There are 9 crystals that contain zinc to choose from, and the target is a minimum direct gap of 1.785 eV, within 0.050 eV. Each candidate gets its own PBEsol calculation in Quantum ESPRESSO.

Previous calculations supply the formation energy for all of the candidates, collected here.

<table>
<tr><th>candidate</th><th>structure</th><th>formation energy (eV/atom)</th></tr>
<tr><td>Zn2GeSn2O8</td><td>C2/m</td><td>-1.5587</td></tr>
<tr><td>ScZn2S3F</td><td>P-6m2</td><td>-1.4591</td></tr>
<tr><td>ZnCd3Se4</td><td>Pm</td><td>-0.5699</td></tr>
<tr><td>Mg2ZnO3</td><td>P-3m1</td><td>-2.3127</td></tr>
<tr><td>ZnCdPbSe3</td><td>P3m1</td><td>-0.4468</td></tr>
<tr><td>CaZnTe2</td><td>R-3m</td><td>-0.8096</td></tr>
<tr><td>ZnGaTlO4</td><td>R3m</td><td>-1.3656</td></tr>
<tr><td>Zn4SeS3</td><td>Pm</td><td>-0.7746</td></tr>
<tr><td>ZnGeAs2</td><td>I-42d</td><td>-0.1242</td></tr>
</table>

Previous results offer a hint for crystals that contain zinc: where the formation energy is higher, the minimum direct gap is mostly smaller. First up is ZnCdPbSe3, with a result of 1.325 eV. To bring the value up, a crystal with a lower formation energy is chosen: Zn4SeS3, at -0.7746 eV/atom. It gives 1.748 eV. That matches the target of 1.785 eV, so this crystal is the one sought.